## Mean nearest-neighbour distance of MgZn2Te2Se (Imm2) as a function of biaxial strain in the (001) plane

The biaxial strain in the (001) plane giving MgZn2Te2Se (Imm2) a mean nearest-neighbour distance of 2.5737 Å (within 0.0008 Å) is sought. Each run uses PET-OMat-S+D3(BJ) in UPET. Runs are available only at -2.4, -1.6, -0.8 and 0 %.

Run 1, at 0 %: 2.5789 Å. Value so far is too high. Since stretching a crystal usually moves its atoms apart, the next setting is −1.6 %, which gives 2.5679 Å.

From a linear fit to the last two runs, target near −0.76 %. Closest setting −0.8 % gives 2.5734 Å. That meets the tolerance. No further runs needed.